The question was at which biaxial strain in the (110) plane the minimum direct gap of Ba2CaWO6 (I4/m) reaches 3.036 eV, to within 0.006 eV. I've tried to answer it with rSCAN calculations in Quantum ESPRESSO. I should mention that the crystal structures were relaxed beforehand with r2SCAN, not with the method used here. Bear in mind that the only settings available for runs are -4.5, -3, -1.5 and 0 %.

I started at -3 %, which gave 3.107 eV. Since the result is above the target and one run says nothing about the direction, I ran a second calculation at -4.5 %, which came to 3.157 eV. Fitting a straight line to the last two runs points to about -0.9 %. The run at -1.5 %, as close to that as the settings allow, gave 3.067 eV. Drawing a straight line through the last two results gives about -0.5 % for the target. The closest setting I could use was 0 %, and there the result was 3.039 eV. That falls within the tolerance, so no further runs were needed.